The task is to find the biaxial strain in the (001) plane at which the in-plane stress of In5AsP2N2 (I-4m2) reaches -1.87 GPa, within 0.20 GPa. We answer this with PBEsol calculations in VASP 6.6.1. Only the settings -2, -1, +1 and +2 % can be used for runs.

A first run at -1 % yields -1.01 GPa. So far the result is too high, and more stretching needs more tensile stress. The search therefore moves to -2 %, on the side that corrects this, and obtains -1.95 GPa. This meets the target within the tolerance, and the search is complete after two runs. If one interpolates between the runs, -1.87 GPa itself falls at about -1.91 %.